Adjusting the share of Si replaced by Sn until Si5GeC4 (I-4) has the required density

I looked for the share of Si replaced by Sn at which the density of Si5GeC4 (I-4) hits 6.6 g/cm³ (tolerance 0.1 g/cm³), using PET-OMat-S+D3(BJ) in UPET. Runs are only available at 0, 40, 60, 80 and 100 %.

The first run, at 60 %, gives 5.8 g/cm³. That falls short, and the direction isn't clear from one run. At 0 % I get 3.6 g/cm³.

Drawing a straight line through the last two results gives about 82 %. At 80 %, the closest setting, the result is 6.3 g/cm³. Not far enough yet. Going further, to 100 %, gives 6.5 g/cm³. That meets the target of 6.6 g/cm³ within the tolerance, so no further runs are needed.